### Target density of NbW2Mo (Pm): scan over strain along [100] under uniaxial stress

We searched for the strain along [100] under uniaxial stress that brought the density of NbW2Mo (Pm) to 14.15 g/cm³, within 0.01 g/cm³, using PET-MAD-S 1.6 calculations in UPET. Calculations were possible only at -0.75, 0, +0.75 and +1.5 %, so the search was restricted to these settings.

The search began with a run at 0 % and a result of 14.11 g/cm³. The value at that point was too low. Since stretching a crystal usually lowers its density, the next run used −0.75 %, which gave 14.16 g/cm³. The value fell within the tolerance around the target of 14.15 g/cm³, which ended the search.